**On the pressure needed for a given lattice parameter c in LuYZrTa (Pmm2)**

For LuYZrTa (Pmm2), the aim is a lattice parameter c of 5.80 Å, within 0.01 Å, and the pressure needed for it is sought through calculations with SevenNet-l3i5 in SevenNet 0.13.0. Runs could be performed at 0, 2, 4 and 8 GPa and at no other settings.

To begin with, a run at 0 GPa gives 5.92 Å. Here the value was too high, and pressure usually shortens the lattice parameters. The next setting chosen on that basis was 4 GPa, giving 5.81 Å. The result falls within the tolerance, which concluded the search.